### Search over pressure for a target minimum direct gap of ZnCd5O6 (P-3m1)

For ZnCd5O6 (P-3m1), the pressure is varied until the minimum direct gap comes to 0.258 eV, within 0.010 eV. The calculations use r2SCAN in VASP 6.6.1. The choice of setting is restricted to 0, 5, 10 and 20 GPa.

Starting at 0 GPa gives 0.192 eV. Because the first run sat at the edge of the range and its value was too low, the search can only move in one direction. 5 GPa is next and yields 0.263 eV. That meets the target of 0.258 eV. Search complete. By interpolation, the setting for exactly 0.258 eV is about 4.65 GPa.